Searching among crystals of space group Imm2 for a given mean nearest-neighbour distance

The goal is a crystal with a mean nearest-neighbour distance of 2.19 Å, within 0.02 Å, from among 9 crystals of space group Imm2. Each candidate is computed separately using PET-OMat-S in UPET 0.3.1.

For all candidates, the mean atomic mass is known in advance. The values are as follows.

| candidate | mean atomic mass (u) |
|---|---|
| ZrHf2CN2 | 81.4 |
| Al2CoPt2 | 100.6 |
| TbYAl8 | 46.4 |
| RuRe3 | 164.9 |
| ZnCd2Te2Se | 104.1 |
| SiGeC | 37.6 |
| Cu2GeSe3 | 72.8 |
| GaIn4Bi2P3 | 104.0 |
| Ga2InSbN2 | 67.3 |

Among crystals of space group Imm2, a higher mean atomic mass has mostly gone with a larger mean nearest-neighbour distance in earlier results. The choice of candidates follows this.

1. The calculation for SiGeC, the first candidate, yields 2.05 Å.
2. A value below the target calls for a higher mean atomic mass. The choice is Ga2InSbN2, whose mean atomic mass is 67.3 u, and its result is 2.18 Å.

The result matches the target of 2.19 Å within the tolerance. This crystal is the one looked for.